The task is to find the strain along [100] under uniaxial stress that brings the mean nearest-neighbour distance of SrPb (Cmcm) to 3.306 Å within 0.001 Å. To this end, calculations were performed with PBE+D3 in CP2K. The available settings are limited to -1, 0, +1 and +2 %, and calculations at intermediate values are not possible.

The initial run was made at +1 % and produced 3.297 Å. This value is too low, and a single run does not show in which direction to proceed. A second run was therefore made at +2 %, giving 3.293 Å. On a straight-line estimate through the last two results, the target lies at about −1.2 %. The next run was therefore made at −1 %, the nearest possible setting, and gave 3.306 Å. The result is within the tolerance, so no further runs are required.